Which of 9 crystals of space group P4/mmm has a mean nearest-neighbour distance of 2.67 Å, within 0.02 Å? I calculated the mean nearest-neighbour distance with PBEsol in VASP, one candidate at a time.

For all candidates, the mean atomic mass was known beforehand. It is listed here.

| candidate | mean atomic mass (u) |
|---|---|
| V2MnFe | 53 |
| MnGa2Co | 63 |
| Zr2NiPd | 87 |
| ZrHfS4 | 66 |
| Nd2NiSnO6 | 56 |
| Ca3MgO4 | 26 |
| Ti2CuIr | 88 |
| FeNiN | 43 |
| V13Ni3 | 52 |

For crystals of space group P4/mmm, earlier results indicate that a higher mean atomic mass mostly goes with a larger mean nearest-neighbour distance, and I chose the candidates with this in mind.

A first run for FeNiN gives 1.88 Å. Too low, so I looked for a higher mean atomic mass and took Zr2NiPd (87 u). The result is 2.78 Å. That is too high, so I turned next to a crystal with a lower mean atomic mass: ZrHfS4, whose mean atomic mass is 66 u. It gives 2.66 Å. This crystal meets the target of 2.67 Å, and I ended the search here.